In search of the right share of In replaced by Ga: the maximum zone-centre vibration frequency of InTe (I4/mcm)

At which share of In replaced by Ga does the maximum zone-centre vibration frequency of InTe (I4/mcm) reach 198.1 cm⁻¹, within 2.0 cm⁻¹? Calculations with PBE in GPAW 26.7.0 are used to answer this question. Calculations are available only at the following settings: 0, 25, 50, 75 and 100 %.

An initial run is made at 100 %, and it gives 218.8 cm⁻¹. Since the first run already used an extreme setting and its result came out too high, there was no choice about the direction of the next step. That step was 75 %, with a result of 216.8 cm⁻¹. That moved in the right direction, though not sufficiently. Continuing to 50 % yields 198.4 cm⁻¹. The value is acceptably close to 198.1 cm⁻¹, and no further runs are required.